## Share of Hf replaced by Zr as a control parameter for the density of Hf3Sn3N8 (R-3m)

At which share of Hf replaced by Zr does Hf3Sn3N8 (R-3m) reach a density of 8.833 g/cm³, within 0.100 g/cm³? We determine this by PET-OMat-S calculations with UPET. No settings other than 0, 33.3, 66.7 and 100 % can be used for a run.

At 100 %, the first calculation gives 6.388 g/cm³. We started at the edge of the range of settings, and the value obtained there falls short of the target. This leaves only one side open. The second step therefore takes 66.7 %, and the calculation returns 7.186 g/cm³. Since the last step moved toward the target but fell short, we continue in the same direction to 33.3 %, which yields 7.994 g/cm³. The last step went the right way but not far enough. We go further, to 0 %, and obtain 8.812 g/cm³. With this, the target of 8.833 g/cm³ is met within the tolerance, and the search stops.

All of the runs discussed so far are gathered below, in the order in which they were made.

| share replaced (%) | density (g/cm³) |
|---|---|
| 100 | 6.388 |
| 66.7 | 7.186 |
| 33.3 | 7.994 |
| 0 | 8.812 |